Task: find the biaxial strain in the (001) plane that brings the density of Zr2FeBiTe2 (P-4m2) to 8.765 g/cm³ (tolerance 0.030 g/cm³). Method: PBEsol, program: VASP 6.6.1. Only the following settings are available for calculation: -3, -1.5, 0, +1.5 and +3 %.

A first calculation at +3 % returns 8.485 g/cm³.

The value so far is too low. Since stretching a crystal usually lowers its density, the next run uses 0 %. It gives 8.769 g/cm³.

This meets the target 8.765 g/cm³ within the tolerance. The search ends, having taken two runs.